Which share of Ge replaced by Sn gives SiGe (Pmma) a lattice parameter a of 4.04 Å within 0.01 Å? Runs with PET-OMat-S in UPET answer this. The available settings are limited to 0, 25, 50, 75 and 100 %.

Starting at 0 %, the result is 3.96 Å. With the value from the extreme setting too low, the search moves inward to 50 %, which gives 4.11 Å.

A straight line through the last two runs reaches the target at about 27 %. The nearest available setting, 25 %, gives 4.04 Å. The search is complete after three runs, as this result lies within tolerance.